**Which pressure gives GaInTeSe2 (R3m) the wanted density**

Search over the pressure for GaInTeSe2 (R3m), target density 6.63 g/cm³, tolerance 0.02 g/cm³. Method PBE+D3(BJ), program GPAW. The calculations can be done at 0, 1, 2 and 3 GPa and at no other settings.

First run at 1 GPa: 6.52 g/cm³.

Current value: too low. Since pressure raises the density, the next setting is 3 GPa. Result: 6.75 g/cm³.

A linear estimate gives about 2.0 GPa. Run at 2 GPa, nearest possible: 6.64 g/cm³.

That meets the target 6.63 g/cm³ within tolerance. Search stopped after three runs.